Finding the biaxial strain in the (11-20) plane that gives ScCo3B2 (P6/mmm) a chosen density

Using VASP with PBE, we search for the biaxial strain in the (11-20) plane at which ScCo3B2 (P6/mmm) reaches a density of 6.640 g/cm³, within 0.010 g/cm³. Calculations are available only at the following settings: -1.5, -0.75, 0, +0.75 and +1.5 %.

A first run at 0 % yields 6.577 g/cm³.

The value so far is too low. Since stretching a crystal usually lowers its density, the next setting should lie on the side this indicates, so we try −1.5 %. It gives 6.707 g/cm³.

Taking the last two runs and joining them with a straight line, we expect the target at roughly −0.73 %. The closest available setting, −0.75 %, gives 6.642 g/cm³.

This lies close enough to the target, and we stop here.